This section finds the strain along [010] under uniaxial stress at which Al4SbAsP2 (Pmm2) has a volume per atom of 22.818 Å³, within 0.020 Å³. The runs use PBEsol in VASP. The calculations cover only the settings -2, -1, 0, +1 and +2 %.

Starting at 0 %, the value is 23.045 Å³.

The next run uses -2 % and gives 22.820 Å³. This choice follows from the last result, which was too high, and from the fact that stretching a crystal usually gives it more volume.

The result is close enough to the target. The search took two runs.